## Degree of spin polarisation near the Fermi level of crystals that contain oxygen: selection of a candidate

This section searches 8 crystals that contain oxygen for a degree of spin polarisation near the Fermi level of 99.9 %, with a tolerance of 2.0 %. The degree of spin polarisation near the Fermi level of each candidate is computed in turn with SIESTA at the PW91 level. The geometries were taken from earlier relaxations with PBEsol.

The table lists the mean atomic mass of the candidates, which is already available.

| candidate | structure | mean atomic mass (u) |
|---|---|---|
| Ba2NbFeO6 | P4/mmm | 51.9 |
| Y2Fe2S3O3 | P-4m2 | 43.4 |
| Ba2FeMoO6 | P4/mmm | 52.2 |
| BiFeO3 | P4mm | 62.6 |
| BaZrFe2O6 | P4/mmm | 43.6 |
| FePbO3 | cubic perovskite | 62.2 |
| V2AlGaO6 | R3 | 29.5 |
| BaSrRu2O6 | Imm2 | 52.3 |

The choice was guided by earlier results for crystals that contain oxygen, in which a higher mean atomic mass mostly comes with a lower degree of spin polarisation near the Fermi level.

The first calculation is for Ba2FeMoO6 and gives 40.0 %. The result is too low, so a crystal with a lower mean atomic mass is chosen next: Y2Fe2S3O3, with 43.4 u. It gives 57.4 %. The value is under the target. Next is V2AlGaO6, whose mean atomic mass is lower, at 29.5 u. The result is 100.0 %. This is the crystal being searched for, and the search ends after three runs.